Crystals that contain silicon: looking for a suitable density

Among 14 crystals that contain silicon, the aim was to find one whose density is 5.58 g/cm³, give or take 0.10 g/cm³. Each candidate was calculated in turn with LDA, using CP2K. For guidance, the table below gives the known mean atomic mass of each candidate.

| candidate | mean atomic mass (u) |
|---|---|
| SiGe (C2/m) | 50.36 |
| ScCo2Si2 (I4/mmm) | 43.80 |
| SiC (P6_3/mmc) | 20.05 |
| Si5C (P3m1) | 25.41 |
| SiSn (Pmma) | 73.40 |
| Si6GeC (Pm) | 31.64 |
| Si5GeC4 (Imm2) | 26.11 |
| SiGe4Sn3 (P-43m) | 84.34 |
| Si7Ge5 (P3m1) | 46.65 |
| ZrSiO4 (Cmmm) | 30.55 |
| SiGe5Sb8 (Pm) | 97.52 |
| Si2Ge2PbC (Imm2) | 70.11 |
| Si3GeSn2 (Cm) | 65.72 |
| SiGe3 (P-3m1) | 61.49 |

I chose candidates with one trend in mind: in earlier results for crystals that contain silicon, those with a higher mean atomic mass tend to have a higher density.

I started with Si5C, which came out at 2.61 g/cm³.

Being below the target, this pointed towards a higher mean atomic mass, so I took SiGe4Sn3 next, with a mean atomic mass of 84.34 u, and got 5.52 g/cm³.

So this is the crystal in question, and the search ended after two runs.